Minimum direct gap of Hf3Se2S4 (single layer) as a function of biaxial strain in its plane

The aim is to find the biaxial strain in its plane for which Hf3Se2S4 (single layer) has a minimum direct gap of 0.994 eV, to within 0.020 eV. Calculations with WC, carried out in SIESTA, serve this purpose. Prior to these calculations, the structures were relaxed with r2SCAN. Results can be obtained at -1.5, -0.75, 0, +0.75 and +1.5 %, and at no other settings.

At -1.5 %, the first run produces a value of 0.908 eV.

The search began at the edge of the range of settings, where the computed value proved too low. All remaining candidates lie on a single side, and among them 0 % is examined next, with a result of 1.081 eV.

A linear estimate based on the last two results places the target near -0.75 %. The run is therefore made at -0.75 %, the closest available setting, and yields 0.997 eV.

The result is therefore close enough to the target of 0.994 eV, and the search ends after three runs.